### Adjusting pressure to reach a target mean nearest-neighbour distance in Ge7TeSe6 (C2/m)

This section reports on a search for the pressure at which Ge7TeSe6 (C2/m) attains a mean nearest-neighbour distance of 2.81 Å, with a tolerance of 0.01 Å. All runs use MACE-MPA-0 in MACE. Calculations can be carried out only at the following settings: 0, 1.5, 3 and 4.5 GPa.

The initial run was made at 0 GPa and produced 2.83 Å. It is established that pressure usually brings the atoms closer together. Given that the value so far is too high, the next setting to examine is 3 GPa, and its result is 2.79 Å. A straight line through the last two runs reaches the target at about 1.5 GPa. The nearest available setting is 1.5 GPa, which gave 2.81 Å. This lies within the tolerance of the target, and the search is concluded after three runs.